A maximum atomic spin moment of 2.7 μB, within 0.2 μB, is sought among 8 crystals that contain rhodium. Candidates are calculated one after another with PBE+U in VASP. The table lists the candidates with their volume per atom. The values come from earlier calculations.

| candidate | volume per atom (Å³) |
|---|---|
| Eu12Rh5Sb (Immm) | 30.5 |
| ZnCoRhO4 (P4_122) | 11.2 |
| Ca3VRhO6 (R-3c) | 12.2 |
| Gd2Y6Rh5B12 (C2/m) | 14.6 |
| Gd2Ga2Rh15C3 (R-3m) | 15.0 |
| Sr3CoRhO6 (C2/c) | 13.8 |
| Eu3Rh9Ge2Pb3 (P-62m) | 18.9 |
| Gd2CdRh2Sn3 (Cmcm) | 23.1 |

The search was guided by earlier results for crystals that contain rhodium. In these, the maximum atomic spin moment is mostly larger where the volume per atom is larger.

The first candidate is Gd2Ga2Rh15C3. Its maximum atomic spin moment is 6.9 μB. This is too high. A crystal with a smaller volume per atom is next. This is ZnCoRhO4, with a volume per atom of 11.2 Å³. It gives 2.6 μB. The crystal meets the condition. The search took two runs.